To find the biaxial strain in the (0001) plane at which Co2Ni2RuSi10 (R3m) attains a density of 5.299 g/cm³, within 0.010 g/cm³, we performed a series of r2SCAN calculations with the unnamed plane-wave code. Since runs are possible only at -3.6, -2.4, -1.2 and 0 %, the answer is restricted to these values.

The first calculation, at 0 %, gives 5.212 g/cm³. It is known that stretching a crystal usually lowers its density. As the current result was too low, this pointed to -1.2 % as the next setting, and the run there gave 5.295 g/cm³. This is close enough to the target of 5.299 g/cm³ to fall within the tolerance, which ended the search.